### The gap between filled and empty levels of nitrogen-doped crystals that contain oxygen: a screening for a target value

Out of 11 nitrogen-doped crystals that contain oxygen, one is sought whose gap between filled and empty levels equals 0.460 eV within 0.060 eV. The gap between filled and empty levels is computed candidate by candidate with r2SCAN in the unnamed code. Previous calculations have determined the change in volume per atom of all candidates. The table gives these results.

```
candidate  crystal structure                     defect  change in volume (%)
KNbO3                   Amm2  N-doped, cell of 40 atoms                 0.622
Na3InP2O8               C2/m  N-doped, cell of 42 atoms                 0.762
Ba2LaRuO6                P-1  N-doped, cell of 40 atoms                 0.387
KBe2BO3F2                R32  N-doped, cell of 36 atoms                 0.755
ZrO2                  Pca2_1  N-doped, cell of 24 atoms                 0.694
ZnCr2O4             I4_1/amd  N-doped, cell of 28 atoms                -0.257
ZrTi3O8                 C222  N-doped, cell of 36 atoms                 0.344
LuScSi2O7                 C2  N-doped, cell of 33 atoms                 0.887
RbCOF3                P2_1/c  N-doped, cell of 24 atoms                 1.465
Y2Ti2O7                Fd-3m  N-doped, cell of 44 atoms                 0.578
Mg2SiO4                P-3m1  N-doped, cell of 42 atoms                 0.671
```

The choice among candidates rests on a trend seen earlier for nitrogen-doped crystals that contain oxygen. There, a larger gap between filled and empty levels mostly accompanies a larger change in volume per atom.

The calculation begins with N-doped LuScSi2O7 and yields 2.061 eV. The value exceeds the target, so the search moves to a smaller change in volume per atom. The next candidate, N-doped ZrTi3O8, has 0.344 %. It yields 1.419 eV. The result is above the target. Moving to a smaller change in volume per atom leads to N-doped ZnCr2O4, whose change in volume per atom is -0.257 %. The calculation gives 0.472 eV. This crystal is therefore the one sought, and the search ends.